Finding the share of Ti replaced by Zr that gives MgTi2O5 (Cmcm) a target formation energy

Using PBEsol in the unnamed plane-wave code, we looked for the share of Ti replaced by Zr at which the formation energy of MgTi2O5 (Cmcm) equals -3.1325 eV/atom to within 0.0100 eV/atom. Because runs can only be done at 0, 25, 50, 75 and 100 %, the question has to be settled at one of these settings.

The first run, at 100 %, gives -3.2814 eV/atom. The first run used the setting at the very end of the range, and its result came out too low. That leaves only the settings on one side of it, so the next run used 50 %, which gave -3.1651 eV/atom. A straight line through the last two runs reaches the target at about 36 %. The nearest available setting is 25 %, and it gives -3.1127 eV/atom. We have to stop here without a match. The settings 25 % and 50 % sit next to each other, and their results bracket the target of -3.1325 eV/atom, but both miss it by more than the tolerance allows. The better one is 25 %, at -3.1127 eV/atom, and a straight line between them crosses the target near 34 %.